## The ionisation energy of films that contain arsenic and the selection of a candidate

We looked for a crystal with an ionisation energy of 5.03 eV, within 0.03 eV, among 11 films that contain arsenic. Each candidate was calculated in turn with PBEsol in VASP. The band gap of each candidate was known from earlier calculations and is listed in the following table.

| candidate | crystal structure | film | band gap (eV) |
|---|---|---|---|
| Ga3AsP2(11-20) | P3m1 | 3.9 Å | 1.67 |
| GaAlAs2(110) | Pmn2_1 | 7.2 Å | 0.58 |
| AlAs(11-20) | wurtzite | 8.0 Å | 1.62 |
| Al4SbAs2P(010) | Cm | 4.1 Å | 1.79 |
| AlInAsP(010) | Pm | 14.3 Å | 0.84 |
| Ga2In3Sb2As3(11-20) | R3m | 6.5 Å | 0.20 |
| ZnCdAsI(11-20) | R3m | 8.9 Å | 1.34 |
| AlIn2As3(100) | Imm2 | 6.3 Å | 0.37 |
| Ga4SbAsP2(11-20) | R3m | 4.0 Å | 1.54 |
| In4AsP2N(11-20) | R3m | 8.1 Å | 0.77 |
| Ga2In2SbAs3(11-20) | R3m | 6.4 Å | 0.23 |

Previous results had indicated that, among films that contain arsenic, a larger band gap usually meant a higher ionisation energy, and candidates were chosen with this in view.

1. A first calculation, for Al4SbAs2P(010), gave an ionisation energy of 5.59 eV.
2. This was too high, so a crystal with a smaller band gap was taken next: In4AsP2N(11-20), whose band gap was 0.77 eV. It gave 5.22 eV.
3. A straight line through the two most recent results met the target at a band gap of about 0.25 eV. Since Ga2In2SbAs3(11-20) came nearest with 0.23 eV, it was taken next and gave 4.88 eV.
4. A linear estimate from the last two results placed the target near a band gap of 0.47 eV. The closest remaining candidate was AlIn2As3(100), with 0.37 eV, which gave 5.08 eV.

After four runs, the search was brought to a close with no crystal found. The results gathered up to that point, read according to the guiding rule, placed the band gap of the sought crystal between 0.23 eV and 0.37 eV. No remaining candidate had a value in that interval, and the closest result had been 5.08 eV for AlIn2As3(100).